The density of HfTa3 (Cmmm) depends on the strain along [001] under uniaxial stress, and PBEsol runs in GPAW are used to find where it reaches 16.29 g/cm³, within 0.01 g/cm³. Calculations can be performed at -3, -1.5, 0, +1.5 and +3 % only.

A first calculation at 0 % gives 16.16 g/cm³. The current value is too low. Since stretching a crystal usually lowers its density, the next run uses −1.5 %, which gives 16.23 g/cm³.

A straight line through the last two runs reaches the target at about −2.8 %. The nearest available setting is −3 %, which gives 16.29 g/cm³. The target of 16.29 g/cm³ is met within the tolerance after three runs.